Search across 9 crystals that contain sulfur. Target elastic constant C11: 124.03 GPa ± 2.00 GPa. Each candidate is run with MACE-MPA-0 in MACE 0.3.16.

Volume per atom of the candidates, from earlier calculations:

| candidate | volume per atom (Å³) |
|---|---|
| Zn4TeS3 (P3m1) | 22.30 |
| Zn2Hg2SeS3 (P3m1) | 24.45 |
| Hg2PbS3 (P-3m1) | 23.27 |
| BaSiSO2 (P4/mmm) | 15.07 |
| Hf3P2S3 (P-62m) | 18.95 |
| MnIn2AgS4 (I-42m) | 24.96 |
| LiCuBi2S6 (R3) | 21.72 |
| ZrS2O6 (Pa-3) | 17.30 |
| MgHg4S5 (R3m) | 26.32 |

Among crystals that contain sulfur, earlier results link a larger volume per atom to a lower elastic constant C11 in most cases. The search uses this to pick the next candidate.

Run 1, LiCuBi2S6: 79.90 GPa. The result is below target, so ZrS2O6, with a smaller volume per atom of 17.30 Å³, is next. It gives 76.77 GPa. ZrS2O6 moves away from the target despite its volume per atom. The rule of thumb is only rough. Result too low. Next candidate BaSiSO2, volume per atom 15.07 Å³, smaller than before. Result 124.48 GPa. The result is close enough to 124.03 GPa, so this crystal is the one. Search finished.